### Looking through crystals of space group C222 for the right volume per atom

To find which of 11 crystals of space group C222 reaches a volume per atom of 15.4 Å³ (within 0.2 Å³), I calculated candidates one after the other using PBEsol in VASP 6.6.1.

The mean atomic mass was already known for every candidate, as listed below.

| candidate | mean atomic mass (u) |
|---|---|
| Ti2NbVO8 | 31 |
| Mg3Cu3Ag2 | 60 |
| YCo2Ni2B | 56 |
| Ti2TaVSi8 | 46 |
| HfSi3O8 | 33 |
| Zr2TiGeO8 | 36 |
| Ti3WO8 | 38 |
| Ge2BiSb3S8 | 70 |
| WSi2O6 | 37 |
| ZrHfTi2Si4Ge4 | 64 |
| Ti2WSi6 | 50 |

To choose, I relied on what earlier results show for crystals of space group C222: where the mean atomic mass is higher, the volume per atom is mostly larger too.

Starting with Ge2BiSb3S8, I got a volume per atom of 22.8 Å³. The value was above the target. Going to a lower mean atomic mass meant Ti3WO8, at 38 u, which gave 11.7 Å³. Going by a straight line through the last two results, a mean atomic mass of about 49 u should hit the target. That made Ti2WSi6, with 50 u, the next choice, and it gave 13.6 Å³. A straight line through the last two results puts the target at a mean atomic mass of about 61 u. Of the candidates left, Mg3Cu3Ag2 comes nearest (60 u), and it gave 15.3 Å³. The target is met by Mg3Cu3Ag2, with 15.3 Å³, and the search needed four runs.